### Finding the strain along [0001] under uniaxial stress at which Zr2Ti2CN3 (R3m) reaches a target volume per atom

To find the strain along [0001] under uniaxial stress that gives Zr2Ti2CN3 (R3m) a volume per atom of 11.098 Å³ (within 0.010 Å³), I ran a series of r2SCAN calculations in VASP 6.6.1. Of all the settings one might want, only -1.2, 0, +1.2 and +2.4 % can actually be computed.

At 0 % the result is 11.032 Å³. Here it helps to recall that stretching a crystal usually gives it more volume. The value is currently too low, so the next run uses +2.4 % and gives 11.163 Å³. Fitting a straight line to the last two runs gives roughly +1.2 %. Taking the nearest available setting, +1.2 %, the result is 11.097 Å³. That counts as a match for the target, and the search is finished after three runs.

To keep track, this table collects each run mentioned above in chronological order.

\begin{tabular}{lr}
\hline
strain (\%) & volume per atom (Å³) \\
\hline
0 & 11.032 \\
2.4 & 11.163 \\
1.2 & 11.097 \\
\hline
\end{tabular}